The goal is a crystal with a density of 4.675 g/cm³, within 0.400 g/cm³, from a pool of 16 crystals of space group Imm2. Calculations with PET-MAD-S 1.6, run in UPET, check the candidates one by one. We already have the mean atomic mass of each crystal, as listed here.

```
candidate    mean atomic mass (u)
GeSn5Pb4                    149.5
Al3SbAs2                     58.8
Al2Ga3Sb3N2                  65.6
Al2B3As2P3                   32.9
Cu2GeSe3                     72.8
Ta2NbWO8                     63.9
Hg3Pb2Te4Se                 160.6
HfTa3WC5                     96.5
Ga3SbAs2                     80.1
Al3SbP2                      44.1
B3SbAs2                      50.7
Ga2InSb2As                   95.5
Mg4CdSe4S                    55.8
NaLiGe2                      43.8
Ge9Sn                        77.2
Ta2GeSe                     128.4
```

Among crystals of space group Imm2, a higher mean atomic mass has mostly gone with a higher density in earlier results, and the search uses this to pick candidates.

We begin with NaLiGe2. Its density comes out as 2.696 g/cm³. The result lies below the target. We move to a crystal with a higher mean atomic mass, Ta2NbWO8 (63.9 u), and get 9.131 g/cm³. A linear estimate from the last two results points to a mean atomic mass near 50.0 u. The closest remaining candidate is B3SbAs2, with 50.7 u, and its result is 5.585 g/cm³. A straight-line estimate from the last two runs calls for a mean atomic mass of around 47.3 u. Next comes Al3SbP2, the nearest remaining candidate at 44.1 u, which gives 3.159 g/cm³. After four runs, the search stops here. The pattern in the data, together with the rule behind the search, places the wanted mean atomic mass somewhere between 44.1 u and 50.7 u. None of the remaining candidates lies in that interval, and the best result so far is 5.585 g/cm³, for B3SbAs2.